For Mg2FeH6 (Fm-3m), we look for the pressure that gives a longitudinal speed of sound of 8.41 km/s within 0.07 km/s. The longitudinal speed of sound is calculated with PBEsol, using Quantum ESPRESSO. Only the following settings can be used in a run: 0, 5, 10 and 20 GPa.

The first run, at 0 GPa, gives 7.67 km/s.

The result of the first run, made at the edge of the range of settings, was below the target. This leaves settings on one side only. Of these, 5 GPa is run next, with the result 8.10 km/s.

A straight line through the last two runs reaches the target at about 8.6 GPa. The nearest available setting is 10 GPa, and it gives 8.45 km/s.

No further runs are needed, because this value is within the tolerance. In total, the search took three runs.